Searching crystals that contain molybdenum for a target formation energy

Which of 12 crystals that contain molybdenum has a formation energy of −0.389 eV/atom, within 0.040 eV/atom? The formation energy is calculated with PBE+D3(BJ) in the unnamed plane-wave code for one candidate at a time. The volume per atom of each candidate is known from earlier calculations and is listed below.

| candidate | volume per atom (Å³) |
|---|---|
| VWMo2S8 (Imm2) | 17.1 |
| MoN (zinc blende) | 12.3 |
| MoSeS (P6_3mc) | 18.4 |
| WMoS4 (P-3m1) | 17.4 |
| W2Mo2TeSe7 (P3m1) | 20.3 |
| MoSeS (Cm) | 18.5 |
| MoSnTe4 (P2_1/m) | 26.8 |
| WMoSe3S (P3m1) | 19.1 |
| Mo2TeS3 (P3m1) | 18.8 |
| TiPdMoS6 (Cm) | 17.5 |
| WMoO4 (Cm) | 11.5 |
| MoSnSe2S2 (P-6m2) | 20.7 |

Among crystals that contain molybdenum, a larger volume per atom has mostly gone with a higher formation energy in earlier results, and this guides the search. For VWMo2S8, the first candidate, the result is −0.996 eV/atom. The value falls short, so the choice falls on a larger volume per atom: MoSnSe2S2 (20.7 Å³) yields −0.389 eV/atom. The crystal thus meets the target within the tolerance, and the search ended.